Among 12 crystals that contain yttrium, which one reaches a formation energy of -0.61 eV/atom, within 0.09 eV/atom? Calculations with PBE in the unnamed code go through them one at a time. The table below shows each candidate's volume per atom, as found in earlier calculations.

```
candidate   structure  volume per atom (Å³)
YNbO4            Cmmm                  13.5
YAlGa2N4           Pm                  13.0
Y2Sc3InN6          Pm                  15.0
YCoO3            P4mm                  11.1
YAlIn2N4           Cm                  15.1
YGaO3            R-3c                  11.3
YAl2BiO6        I-42m                  10.7
Y5Si3C       P6_3/mcm                  22.1
LuYSc2O6       P4/mmm                  12.8
YTiO3            Pnma                  11.7
RbYCr2O6       P4/mmm                  11.3
Y2Al3In3N8       Cmm2                  14.3
```

In earlier results for crystals that contain yttrium, a higher formation energy mostly came with a larger volume per atom, so the volume per atom serves as a guide.

Candidate one is YCoO3, and it gives -2.07 eV/atom. That is too low, so a crystal with a larger volume per atom is next: YAlIn2N4, whose volume per atom is 15.1 Å³. It gives -0.55 eV/atom. This crystal meets the target, so the search is done.